## Search for the biaxial strain in the (0001) plane that gives Ga3Sb2As (P3m1) the wanted in-plane stress

The aim is to find the biaxial strain in the (0001) plane at which Ga3Sb2As (P3m1) has an in-plane stress of 1.77 GPa (within 0.20 GPa), using PBEsol calculations carried out with VASP 6.6.1. At -1.5, -0.75, +0.75 and +1.5 %, and at no other setting, runs could be performed.

The search begins at −1.5 %, where the result is −1.99 GPa. So far the result is too low, and more stretching needs more tensile stress. The search therefore moves to −0.75 %, where the value is −0.97 GPa. From a straight line through the two most recent results, the target should be met at roughly +1.26 %. At +1.5 %, the nearest available setting, the result is 1.75 GPa. With this value inside the tolerance, the search is complete.